This search seeks the thickness of a film with (001) faces for which ZnS (P4_2/mnm) has a band gap of 3.155 eV, with a tolerance of 0.040 eV. Each run is an r2SCAN calculation performed in VASP. Within this study, a crystal can be evaluated at 3.8, 7.6, 11.4 and 15.2 Å only.

A first calculation is made at 3.8 Å and returns 3.737 eV. The first run lay at the limit of the available settings, and its value is too high. Of the settings left, 11.4 Å is taken next. The result is 2.964 eV. The target lies between the results at 3.8 Å and 11.4 Å, so the next run is made at 7.6 Å, between the two. It gives 3.138 eV. The result at 7.6 Å, 3.138 eV, is sufficiently close to 3.155 eV. In total, three runs were needed.